This section searches 16 crystals of three elements for one with a minimum direct gap of 6.58 eV within 0.09 eV. Each candidate's minimum direct gap is calculated in turn with LDA+U, using VASP. Prior to these calculations, all structures had been relaxed using PBEsol.

The candidates, with their previously known mean atomic masses, are these:

```
candidate,mean atomic mass (u)
ZnSnO3 (Cm),46.4
CdSnO3 (C2/m),55.8
ZnGeO3 (R3c),37.2
Li2CrO4 (Cmcm),18.6
MgSnO3 (C2/m),38.2
Mg2Pd3O8 (P6_3mc),38.1
KInSe2 (I-42d),78.0
ZnSnO3 (R-3),46.4
SnTeO4 (Cmmm),51.7
ZnSnO3 (R3c),46.4
Sr2TiO4 (I4/mmm),41.0
TiGeO4 (I4_1/a),30.7
LiAlO2 (R-3m),16.5
ZnSnO3 (C2/m),46.4
FeTeS (Pmn2_1),71.8
ZrTiO4 (P-4m2),33.8
```

Previous results show a tendency, within crystals of three elements, for a higher mean atomic mass to go with a smaller minimum direct gap. This informs the order in which candidates are examined. The first candidate is ZrTiO4, whose minimum direct gap comes out at 2.77 eV. This is too low, so a crystal with a lower mean atomic mass comes next: Li2CrO4, whose mean atomic mass is 18.6 u. It gives 2.59 eV. The rule of thumb fails for Li2CrO4, whose result lies further from the target, so the mean atomic mass cannot be all that matters. The search continues from here. With the value below the target, a candidate with a lower mean atomic mass is needed, and LiAlO2 (16.5 u) gives 6.55 eV. The result is within tolerance of the target, which identifies this as the crystal sought.